For V2PtP2Br2 (C2/m), the strain along [100] under uniaxial stress was varied to bring the uniaxial stress to −1.955 GPa, within 0.300 GPa. Each run was a PBE calculation in VASP. For this question, the available settings were -2, -1, +1 and +2 %, and each run used one of these values.

At −1 %, the first calculation gave −1.298 GPa. At this point the value was too high. From physics, more stretching needs more tensile stress. Following this, −2 % was run next and gave −2.589 GPa. Although the target of −1.955 GPa fell between the results of −2 % and −1 %, neither of these neighbouring settings came within the tolerance, so the search found no setting. The nearest result was −2.589 GPa, obtained with −2 %. Linear interpolation placed the target at roughly −1.5 %.